### Matching a target work function within a set of films that contain silicon

Goal: a work function of 4.119 eV, within 0.060 eV. Candidates: 16 films that contain silicon. Method: PBE in the unnamed plane-wave code, one candidate per run.

From earlier calculations, the mean nearest-neighbour distance of each candidate is known:

```
candidate	crystal structure	film	mean nearest-neighbour distance (Å)
TiV4Si3(101)	I4/mcm	8.5 Å	2.459
SiGe2Pb3C6(10-10)	P31m	15.6 Å	2.009
WSiGe(110)	I4mm	7.0 Å	2.555
TiW3Si3Ge2(110)	–	14 Å, Ti at the surface	2.598
NiMoSi(110)	half-Heusler	9.9 Å	2.377
W2MoSi6(001)	C2/m	17.9 Å	2.572
TiVSi4(010)	Amm2	7.0 Å	2.453
CoNi2Si6(100)	I4/mmm	3.8 Å	2.276
TaSi2(0001)	–	11 Å, Ta at the surface	2.594
CoNiSi2(001)	P2_1	8.9 Å	2.313
Si3Ge4SnPbC(010)	Cm	5.8 Å	2.297
HfSi2(110)	Cmcm	7.1 Å	2.521
Ba3Al2Si2(010)	Immm	12.8 Å	2.925
Ni2SiGe(010)	Pmc2_1	11.5 Å	2.305
PdPtSi(10-10)	P-62m	16.8 Å	2.438
Zr3RuW2Si2C(010)	–	12 Å, C at the surface	2.408
```

Among films that contain silicon, earlier results link mean nearest-neighbour distance and work function: those with a larger mean nearest-neighbour distance mostly have a smaller work function. This helps us pick.

1. The first candidate is NiMoSi(110). Its work function comes out at 4.760 eV.
2. This is too high. So the next crystal should have a larger mean nearest-neighbour distance. We take TiW3Si3Ge2(110), with mean nearest-neighbour distance 2.598 Å. It gives 4.489 eV.
3. A straight line through the last two results puts the target at a mean nearest-neighbour distance of about 2.900 Å. Of the remaining candidates, Ba3Al2Si2(010) comes nearest (2.925 Å). It gives 3.089 eV.

Result: no match. By the search rule and the data so far, the mean nearest-neighbour distance should lie between 2.598 Å and 2.925 Å. The remaining candidates all fall outside this range. Closest result: TiW3Si3Ge2(110), with 4.489 eV.